For Al (fcc), the pressure is changed until the elastic constant C44 is 51.9 GPa, within 1.0 GPa. All runs are done with PET-OMAD-S in UPET. Only the values 0, 3, 6 and 12 GPa can be sampled in the calculations.

We start at 3 GPa. The result is 47.9 GPa. The value is too low. With one run, the direction is not yet known. A second run at 0 GPa gives 42.7 GPa. From a straight line through the last two points, the target lies at about 5.3 GPa. The run at 6 GPa gives 55.3 GPa. The results for 3 GPa and 6 GPa lie on either side of the target of 51.9 GPa. These settings are neighbours. Neither is within the tolerance, so no setting fits. The nearest result is 55.3 GPa, from 6 GPa. Between the two, a straight line reaches the target at about 4.6 GPa.